**Adjusting the biaxial strain in the (0001) plane to set the density of NaLiS2 (P3m1)**

We determine, through calculations with PBEsol in GPAW, the biaxial strain in the (0001) plane at which the density of NaLiS2 (P3m1) equals 2.019 g/cm³ within 0.005 g/cm³. Only the settings -1.5, -0.75, 0, +0.75 and +1.5 % were available for the calculations, and any answer must be drawn from them.

A first calculation at 0 % gives 2.056 g/cm³.

The value so far was too high. Because stretching a crystal usually lowers its density, the next run used +0.75 %, which gave 2.030 g/cm³.

Since the last change was in the right direction but too small, we go further to +1.5 % and obtain 2.005 g/cm³.

Between +0.75 % and +1.5 %, two neighbouring settings, the result crosses 2.019 g/cm³, but neither value is close enough to count. The best available is +0.75 %, which gives 2.030 g/cm³. Interpolating linearly between the two suggests that the target would be met at about +1.08 %.

Taken together, the runs form the sequence shown in the table below, from first to last.

| strain (%) | density (g/cm³) |
|---|---|
| 0 | 2.056 |
| 0.75 | 2.030 |
| 1.5 | 2.005 |